# Searching crystals of the Cu3Au type for a wanted formation energy

Using SIESTA with revPBE, we calculate the formation energy of 8 crystals of the Cu3Au type one at a time until one comes within 0.0200 eV/atom of -0.3300 eV/atom. Earlier calculations give the volume per atom of each candidate, as listed below.

| candidate | volume per atom (Å³) |
|---|---|
| Sr3Ca | 48.65 |
| CaTl3 | 30.99 |
| PdIr3 | 14.78 |
| CaBi3 | 32.77 |
| LuMg3 | 25.00 |
| Al3In | 19.38 |
| LaPb3 | 32.43 |
| Pd3Ir | 15.21 |

The choice is guided by earlier results for crystals of the Cu3Au type: those whose volume per atom is larger mostly have a formation energy that is lower.

1. First up is LuMg3, which gives -0.0174 eV/atom.
2. The last result is too high, which points to a crystal with a larger volume per atom. For LaPb3, with 32.43 Å³, we get -0.4075 eV/atom.
3. A linear estimate through the two most recent results gives a volume per atom of about 30.95 Å³. Of the candidates still available, CaTl3 lies nearest at 30.99 Å³, and its result is -0.2151 eV/atom.

The search ended without a match. Going by the results so far and the rule that guided the search, the wanted crystal should have a volume per atom between 30.99 Å³ and 32.43 Å³, but none of the untried candidates falls in that range. The closest result was that of LaPb3, at -0.4075 eV/atom.